The question here is which biaxial strain in its plane brings the mean nearest-neighbour distance of HfSe2 (single layer) to 2.688 Å, within 0.001 Å. We answer it with r2SCAN+SOC calculations in the unnamed plane-wave code. The possible settings are -1, -0.5, 0, +0.5 and +1 %. Runs at other values are not an option.

At 0 %, the first calculation comes out at 2.694 Å.

The value so far is too high. Since stretching a crystal usually moves its atoms apart, the next setting to try is -1 %, which gives 2.683 Å.

The last two runs, joined by a straight line, reach the target at roughly -0.55 %. So the next run is at -0.5 %, the nearest setting available, giving 2.688 Å.

That is within the tolerance, so the search ends here after three runs.